The question here is at which biaxial strain in the (001) plane the Fermi velocity of MgScGe2 (Amm2) reaches 4.253 ×10⁵ m/s, within 0.020 ×10⁵ m/s. It is answered with PBEsol calculations in GPAW 26.7.0. Calculations for this entry are available only at -1.6, -0.8, 0, +0.8 and +1.6 %.

At 0 %, the starting point, the calculation yields 4.372 ×10⁵ m/s. The value lies above the target. With only one point it is unclear in which direction to move, so the next run is at +0.8 %. It gives 4.258 ×10⁵ m/s. This result lies within the tolerance, and the search ends.